## Which pressure gives ScAuH2F2 (R3m) the wanted lattice parameter a

The aim is the pressure at which the lattice parameter a of ScAuH2F2 (R3m) comes to 3.29 Å, within 0.01 Å. The runs use vdW-DF-cx in SIESTA. Calculations are available only at 0, 1.5, 3 and 4.5 GPa.

At 1.5 GPa, the first run yields 3.27 Å. So far the result is too low. Because pressure usually shortens the lattice parameters, the search moves to 0 GPa. The result there is 3.29 Å. This matches the target within the tolerance. The search ends here, after two runs.